For CsNaS (P4/nmm), the question is what pressure gives a minimum direct gap of 3.13 eV, within 0.01 eV. Runs at different settings were calculated in Quantum ESPRESSO with r2SCAN. For the relaxation of the crystal structures, PBEsol was used, a different method from the one behind these values. It should be kept in mind that runs are possible only at 0, 0.5, 1 and 1.5 GPa.

The value at 1.5 GPa, the first setting tried, is 3.10 eV.

Since the first result was too low and it came from the setting at the very end of the range, the search had to move in the only direction left. This led to 1 GPa, which gave 3.13 eV. With this value inside the tolerance, the search is finished.